The aim was to find the share of Si replaced by Ge at which the volume per atom of HfCo2Si2 (I4/mmm) reached 13.781 Å³, within 0.060 Å³. Calculations with HSE06 in the unnamed code were used. Runs were possible only at 0, 25, 50, 75 and 100 %.

At 0 %, the first run gave 12.970 Å³. An initial value below the target, obtained at the limit of the range, left settings on only one side to try. Next was 25 %: 13.241 Å³. From a straight line through the last two points, the target lay at about 75 %. A run at the nearest available setting, 75 %, returned 13.799 Å³. This was within the tolerance, and the search for 13.781 Å³ ended after three runs.

For reference, each run is listed below in order of execution.

```
share replaced (%)  volume per atom (Å³)
0                                 12.970
25                                13.241
75                                13.799
```